We have 13 films that contain iron. We want one with a net spin moment per atom of 1.83 μB, give or take 0.08 μB. Each candidate is calculated separately with r2SCAN in VASP. Before these calculations, the structures were relaxed. The method used for that step was PBEsol.

We already know the density of states near the Fermi level for every candidate from earlier calculations. Here they are.

| candidate | crystal structure | film | DOS within 0.2 eV of the Fermi level (states/eV per atom) |
|---|---|---|---|
| FeGe(001) | P2_13 | 6.9 Å | 0.60 |
| Fe4B3(001) | C2/c | 11.1 Å | 0.49 |
| MnFe3NiPt(110) | P4mm | 3.6 Å | 0.83 |
| MnFeNi2(110) | Pmmm | 8.1 Å | 0.64 |
| Fe2Co(001) | Fmmm | 17.8 Å | 0.51 |
| FeB4(001) | Pnnm | 9.0 Å | 0.17 |
| MnFe(110) | CsCl type | 3.9 Å | 0.88 |
| TiFeRh2(110) | – | 8 Å, Ti at the surface | 0.82 |
| Fe2CoPt(001) | Cmcm | 4.1 Å | 0.47 |
| FeB(001) | Cmcm | 4.4 Å | 0.67 |
| FeBi2(101) | I4/mcm | 6.5 Å | 0.53 |
| FeNiB2(010) | P2_1/m | 9.0 Å | 0.47 |
| Fe3NiB4(001) | – | 8 Å, Ni at the surface | 0.39 |

For films that contain iron, a higher density of states near the Fermi level mostly goes with a larger net spin moment per atom. Earlier results show this. It helps us pick the next candidate.

Our first choice is Fe2Co(001). For it we obtain 2.41 μB.

The result is above what we want. We turn to Fe3NiB4(001), which has a lower density of states near the Fermi level of 0.39 states/eV per atom. Its calculation gives 0.76 μB.

This result is too low. So we pick a crystal with a higher density of states near the Fermi level. We choose Fe4B3(001), whose density of states near the Fermi level is 0.49 states/eV per atom. It gives 1.16 μB.

This search ends without finding the wanted crystal. The results so far narrow the density of states near the Fermi level down to a range. The search rule narrows it in the same way. That range runs from 0.49 states/eV per atom to 0.51 states/eV per atom. No untried candidate has a density of states near the Fermi level inside it. The closest we came was Fe2Co(001), at 2.41 μB.